## Locating a chosen band gap among crystals of space group R3m

This section searches 10 crystals of space group R3m for a crystal with a band gap of 0.429 eV, to within 0.030 eV. Each candidate in turn is calculated in Quantum ESPRESSO with revPBE. Before these calculations, all structures were relaxed with PBE+D3(BJ).

For every candidate the mean atomic mass is known in advance. The values are given below.

| candidate | mean atomic mass (u) |
|---|---|
| Hg2AsCl | 128 |
| Hg2AsI | 151 |
| GaInSe2 | 86 |
| MoS2 | 53 |
| Ti2BrN2Cl | 40 |
| ScSbTeSe2 | 90 |
| Hg2AsBr | 139 |
| YVBr2N2 | 55 |
| BiSbTeSe2 | 123 |
| InSbTeSe2 | 104 |

Previous results for crystals of space group R3m indicate that a higher mean atomic mass mostly comes with a smaller band gap. Candidates are chosen with this in mind.

For Hg2AsBr, the first candidate, the calculation gives 0.000 eV.

Since the value falls short of the target, the search moves to ScSbTeSe2, whose mean atomic mass of 90 u is lower. Its result is 0.305 eV.

With the last value too low, GaInSe2 is taken next, as its mean atomic mass (86 u) is lower. The calculation yields 0.419 eV.

Here the target of 0.429 eV is met, and the crystal in question has been found after three runs.